For 8 crystals of space group I4/m, the question is which one reaches an elastic constant C13 of 175 GPa within 2 GPa. One candidate after another is calculated with PET-MAD-S 1.6, using UPET 0.3.1.

The following table lists the formation energy of each candidate, known from earlier calculations.

| candidate | formation energy (eV/atom) |
|---|---|
| Sc4AlN5 | -2.011 |
| TaNb4N5 | -1.186 |
| YSc4N5 | -2.136 |
| Sc4GaN5 | -1.789 |
| Sc5PN4 | -1.926 |
| Sc4InN5 | -1.761 |
| Sc5GeTe4 | -1.301 |
| V4N5 | -1.165 |

Earlier results for crystals of space group I4/m show that those with a higher formation energy mostly have a higher elastic constant C13, and this guides the choice.

Calculation begins with Sc4InN5, which gives 104 GPa. This is too low, so a crystal with a higher formation energy comes next: V4N5, whose formation energy is -1.165 eV/atom. It gives 175 GPa. In total two runs were needed to find the crystal that was looked for.